The substitution energy of point defects in crystals that contain niobium: a screening study

The task is to find, among 11 point defects in crystals that contain niobium, a crystal with a substitution energy of 5.110 eV, within 0.200 eV. Candidates are calculated one at a time with PET-MAD-S 1.6 in UPET. The change in volume per atom of each candidate is known from earlier calculations and is listed below.

```
candidate   crystal structure                      defect  change in volume (%)
ScNbIr6B                F-43m  Ta-doped, cell of 36 atoms                   0.0
Nb                        bcc   V-doped, cell of 32 atoms                  -0.8
ZrHfNbN3                 Imm2  Sc-doped, cell of 30 atoms                  -0.5
NbB                      Cmcm   C-doped, cell of 28 atoms                  -0.8
NbAlRu2               Heusler  Si-doped, cell of 32 atoms                  -0.3
Ta2NbN3                   P-6  Pb-doped, cell of 36 atoms                   1.5
TiNb2MoN4               P-6m2  Sb-doped, cell of 32 atoms                   2.2
Nb3Sb                   Pm-3n  As-doped, cell of 32 atoms                  -1.1
TaNbAsP                  Imm2  Ge-doped, cell of 36 atoms                   0.0
NbSiC2                    R3m  Bi-doped, cell of 28 atoms                   4.8
K3Nb3B2O12               P31m  Ba-doped, cell of 40 atoms                  -0.2
```

As a guide, earlier data on point defects in crystals that contain niobium show that the substitution energy is mostly higher for those whose change in volume per atom is larger.

The first candidate is C-doped NbB, with a calculated substitution energy of 1.491 eV.

With the result too low, the search turns to a larger change in volume per atom. Pb-doped Ta2NbN3, with 1.5 %, gives 5.125 eV.

This crystal therefore meets the criterion, and the search stops after two runs.